**The strain along [1-100] under uniaxial stress that brings Nb4AlC3 (P6_3/mmc) to a chosen uniaxial stress**

At what strain along [1-100] under uniaxial stress does the uniaxial stress of Nb4AlC3 (P6_3/mmc) reach 4.9 GPa, within 0.5 GPa? Calculations with PET-OMat-S in UPET answer the question. The calculations could be run only at -1.5, -0.75, +0.75 and +1.5 %.

The first run, at −0.75 %, gives −2.4 GPa. So far the value is too low. Physics tells us that more stretching needs more tensile stress. That points the search toward +0.75 %. The run there gives 2.4 GPa. Drawing a straight line through the last two results points to about +1.53 %. The closest setting we can use is +1.5 %. It gives 4.8 GPa. That is within the tolerance, so the search ends here.